The question now is which of 11 crystals that contain chromium has a volume per atom of 11.78 Å³, to within 0.30 Å³. I calculate the volume per atom with PBEsol in VASP, one candidate at a time. What I have to start with is the mean atomic mass of each candidate, listed below.

| candidate | structure | mean atomic mass (u) |
|---|---|---|
| CrNiTe2 | P-3m1 | 91.47 |
| CaCr4CoO8 | F-43m | 31.07 |
| V2CrRh5 | Amm2 | 83.55 |
| Cr3NiSb4 | P-3m1 | 87.72 |
| Nd2CrFeO6 | P4/mmm | 49.23 |
| MnCr2P3 | P-3m1 | 41.98 |
| GdCr2Ge2 | I4/mmm | 81.30 |
| CrF3 | R-3c | 27.25 |
| Cr2TlBiO6 | Pmm2 | 61.33 |
| Cr3P | I-42m | 46.74 |
| TiCr2 | P6_3/mmc | 50.62 |

Among crystals that contain chromium, a higher mean atomic mass has mostly gone with a larger volume per atom in earlier results, so I let that steer the search.

The first candidate is TiCr2. It gives 12.96 Å³.

Too high, then. I move to MnCr2P3, whose mean atomic mass is lower at 41.98 u, and get 11.90 Å³.

This is close enough to the target of 11.78 Å³, so I stop here with this crystal after two runs.